**Finding the biaxial strain in the (0001) plane that gives AlBAs2 (R3m) the wanted in-plane stress**

The question addressed here is at which biaxial strain in the (0001) plane the in-plane stress of AlBAs2 (R3m) reaches 1.958 GPa, within 0.400 GPa, and calculations with VASP at the PBEsol level are used to answer it. It should be kept in mind that the available settings are limited to -2, -1, +1 and +2 %.

Starting at −1 %, one obtains −1.992 GPa. The result so far was too low, and since more stretching needs more tensile stress, the next run used +1 %, which gave 1.832 GPa. This value is within the tolerance of the target, so no further runs were needed, and the search was complete after two runs.